This section locates, by WC calculations in SIESTA, the pressure for which the volume per atom of In3Cu2Ag5 (Pm) equals 17.96 Å³ within 0.05 Å³. Calculations are available only at 0, 1.5, 3 and 6 GPa.

A first run at 6 GPa returns 17.19 Å³. The value so far is too low. Since pressure lowers the volume per atom, the next run used 3 GPa, which gave 17.66 Å³. A straight line through the last two runs reaches the target at about 1.1 GPa. The nearest available setting, 1.5 GPa, gives 17.95 Å³. The result meets the target of 17.96 Å³ within the tolerance, ending the search after three runs.